## Search over biaxial strain in the (001) plane for a set volume per atom in TiS3 (P2_1/m)

Question: which biaxial strain in the (001) plane brings the volume per atom of TiS3 (P2_1/m) to 17.46 Å³, within 0.02 Å³? Method: PBE+D3(BJ) in GPAW. The settings that can be computed are -1.5, -1, -0.5 and 0 %.

The first run, at 0 %, gives 17.75 Å³. The last result was too high. The choice of the next setting follows from the fact that stretching a crystal usually gives it more volume. That setting is -0.5 %. It yields 17.61 Å³. The next setting comes from a straight line through the last two runs, which gives about -1.04 %. The nearest available choice is -1 %. The run there gives 17.47 Å³. The result meets the target within the tolerance. No further runs are needed.